For AlP (zinc blende), what strain along [110] under uniaxial stress gives a volume per atom of 20.520 Å³ within 0.007 Å³? Calculations with PBEsol, done in VASP 6.6.1, will tell us. The available settings are -0.5, 0, +0.5 and +1 %. Any answer therefore has to be one of these values.

We begin at 0 % and obtain 20.470 Å³.

The result so far is too low. Since stretching a crystal usually gives it more volume, the next setting should lie on the side that corrects this, so we ran +0.5 %, which gave 20.517 Å³.

This result meets the target within the tolerance, so we stopped the search at this point.